**Finding a crystal with a given longitudinal speed of sound among crystals that contain phosphorus**

Using PBEsol in Quantum ESPRESSO, we calculate the longitudinal speed of sound of 16 crystals that contain phosphorus one at a time until we find one that reaches 6.4 km/s within 0.2 km/s. Each candidate's volume per atom is already available from earlier calculations, and the table below sets these values out.

| candidate | structure | volume per atom (Å³) |
|---|---|---|
| InB3P4 | P-4m2 | 14.3 |
| InBP2 | P-4m2 | 17.5 |
| B5As2P3 | R3m | 12.4 |
| BPS4 | I-4 | 18.5 |
| Ir2P | antifluorite | 14.1 |
| Ga4SbP3 | P-43m | 22.0 |
| Al2GaBi2P | Imm2 | 27.5 |
| Ga3AsP2O12 | C2 | 13.2 |
| FeP2 | Pnnm | 12.3 |
| Sc2AsP | P4/mmm | 18.9 |
| In4SbAs2P | R3m | 29.0 |
| AlGa2SbP2 | P3m1 | 22.9 |
| Al4SbAs2P | P-42m | 23.7 |
| AlPSe4 | I-4 | 25.4 |
| BaNaP | P-62m | 27.6 |
| CdGeP2 | I-42d | 22.1 |

For crystals that contain phosphorus, earlier results suggest that the volume per atom and the longitudinal speed of sound tend to move in opposite directions: a larger volume per atom mostly comes with a lower longitudinal speed of sound. This helps us choose among the candidates.

We start with Al4SbAs2P, whose longitudinal speed of sound comes out as 5.8 km/s.

Since the value is too low, the search turns to a smaller volume per atom, choosing Ga4SbP3 (22.0 Å³). It gives 5.4 km/s.

Against the rule of thumb, the result for Ga4SbP3 moved away from the target, so the volume per atom alone does not settle the matter. We proceed with the next step. To raise the result, a candidate with a smaller volume per atom is selected: Sc2AsP (18.9 Å³), giving 6.5 km/s.

This crystal thus meets the target of 6.4 km/s within the tolerance, and the search is complete after three runs.